## Search among crystals that contain lutetium for a crystal with a set volume per atom

It is to be found which of 9 crystals that contain lutetium reaches a volume per atom of 18.43 Å³ to within 0.30 Å³. For this, PBE calculations in VASP 6.6.1 are run on one candidate at a time. The mean atomic mass of each candidate is already known and is listed below.

| candidate | mean atomic mass (u) |
|---|---|
| LuNbSi2O8 (I-4m2) | 37.7 |
| La2LuScO6 (P4/mmm) | 59.4 |
| LuFe2O4 (C2/m) | 50.1 |
| Ce2LuYO6 (Pm) | 64.0 |
| Lu2Mn3Cr (Cmcm) | 94.5 |
| LuFeO3 (P6_3cm) | 55.8 |
| Lu2InNi2 (P4/mbm) | 116.4 |
| Lu2MnFe3 (P3m1) | 95.4 |
| LuScO3 (Pnma) | 53.6 |

For crystals that contain lutetium, it is known from earlier results that a higher mean atomic mass mostly goes with a larger volume per atom. Candidates are chosen with this in mind.

A first calculation was made for Ce2LuYO6, giving 14.56 Å³. The value is too low. The search moves to a higher mean atomic mass. For Lu2MnFe3, with 95.4 u, the result is 15.14 Å³. To bring the result up, a candidate with a higher mean atomic mass is needed. The next calculation is for Lu2InNi2, with a mean atomic mass of 116.4 u, and gives 19.12 Å³. The search has been concluded without a match. On the basis of the results obtained so far and the rule used to guide the search, the wanted crystal is expected to have a mean atomic mass between 95.4 u and 116.4 u, but none of the untried candidates falls in that range. The closest result, 19.12 Å³, was obtained for Lu2InNi2.